This search aims to find which of 9 crystals that contain hafnium reaches an effective electron mass of 0.67 mₑ, to within 0.04 mₑ. The calculations use TPSS in Quantum ESPRESSO, one crystal after another. The crystal structures used here had previously been brought to equilibrium with r2SCAN.

For every candidate, the band gap is known from previous calculations, as the following table shows.

| candidate | band gap (eV) |
|---|---|
| ZrHf3O8 (P-4m2) | 4.6 |
| SrHfAl2O6 (P4/mmm) | 2.3 |
| Ba2HfTiO6 (P4/mmm) | 2.6 |
| ZrHfO4 (P2_1) | 3.9 |
| HfSiC2 (P6_3mc) | 1.1 |
| HfO2 (fluorite) | 3.9 |
| HfSiS4 (I4_1/amd) | 1.9 |
| NaLaHf2O6 (Fm-3m) | 3.3 |
| Zr3HfO8 (P1) | 3.9 |

Past results for crystals that contain hafnium suggest that a larger band gap mostly comes with a larger effective electron mass. The search leans on that tendency when picking candidates.

1. First in line is ZrHfO4, with a calculated effective electron mass of 1.40 mₑ.
2. Since the value is above the target, the search moves to a crystal with a smaller band gap, namely SrHfAl2O6 (2.3 eV), which gives 0.56 mₑ.
3. A linear estimate places the target at a band gap of around 2.5 eV, so the next candidate is Ba2HfTiO6, whose band gap is 2.6 eV. It gives 0.66 mₑ.

That falls inside the tolerance, so this is the crystal the search set out to find.